Finding the strain along [0001] under uniaxial stress that gives BN (P6_3/mmc) a chosen band gap

Using non-SCC DFTB+LJ in DFTB+, we look for the strain along [0001] under uniaxial stress that brings the band gap of BN (P6_3/mmc) to 3.476 eV, within 0.006 eV. Note the two steps: the structures were relaxed with r2SCAN+rVV10, and the properties were calculated afterwards with a different method. Calculations are available at 0, +1, +2 and +3 % and at no other settings.

The search begins with a run at 0 %, which gives 3.400 eV. The first run used a setting at one end of the range, and its value came out too low. Only settings on one side remain, so the next run uses +2 %. It gives 3.479 eV.

Since this is close enough to 3.476 eV, the search is complete. For exactly 3.476 eV, interpolation between the runs gives a setting of about +1.92 %.